Finding the pressure that gives BaSrPdO3 (Imm2) a target minimum direct gap

Which pressure brings the minimum direct gap of BaSrPdO3 (Imm2) to 2.59 eV, within 0.01 eV? The answer is sought with HSE06@PBE in GPAW. A relaxation with PBEsol preceded these calculations and fixed the structures. Calculations are available only at the following settings: 0, 3, 6 and 12 GPa.

At 0 GPa, the result is 2.40 eV. Starting at an extreme setting gave a value below the target. The remaining candidates therefore all lie on one side, and 3 GPa is tried next. The result is 2.46 eV. From the last two runs, a linear estimate gives about 9.5 GPa. The closest available setting, 12 GPa, yields 2.58 eV. This lies within the tolerance of the target, so the search ends after three runs.